Calculations with PET-OMAD-S in UPET are used to find a suitable strain along [001] under uniaxial stress for Al3InN4 (Cm). The target is a uniaxial stress of 2.47 GPa. The tolerance is 0.20 GPa. The available settings are limited to -1, -0.5, +0.5 and +1 %.

At −1 %, the first run gives −2.43 GPa. The current value is too low. It is known that more stretching needs more tensile stress. The search therefore moves to −0.5 %, which gives −1.20 GPa. Fitting a straight line to the last two runs gives an estimate of +0.99 %. The run is made at +1 %, the nearest available setting. The result is 2.44 GPa. This value lies within the tolerance. The search is complete after three runs.